Using r2SCAN in GPAW, we compute the Debye temperature of 11 crystals that contain rhodium one by one until a candidate reaches 491.91 K within 10.00 K. All candidates come with a known mean atomic mass, given in the following table.

| candidate | structure | mean atomic mass (u) |
|---|---|---|
| ZnRh | CsCl type | 84 |
| LiSc2Rh | Heusler | 50 |
| Rh7W | Fm-3m | 113 |
| MgRh | CsCl type | 64 |
| Rh2Bi | antifluorite | 138 |
| BaRh2 | cubic Laves | 114 |
| AlRh | CsCl type | 65 |
| LiLuRhSb | F-43m | 102 |
| Rh2As | antifluorite | 94 |
| LiAl2Rh | Heusler | 41 |
| Rh2Sb | antifluorite | 109 |

The choice of candidates follows a trend seen in earlier results for crystals that contain rhodium. In these, a higher mean atomic mass usually comes with a lower Debye temperature.

1. For Rh2Sb, the first candidate, the calculation gives 296.34 K.
2. To bring the value up, we move to LiSc2Rh, which has a lower mean atomic mass (50 u). Its result is 315.07 K.
3. The result lies below the target, which points to LiAl2Rh with its lower mean atomic mass of 41 u. It yields 498.23 K.

This crystal is therefore the one we look for, and the search ends.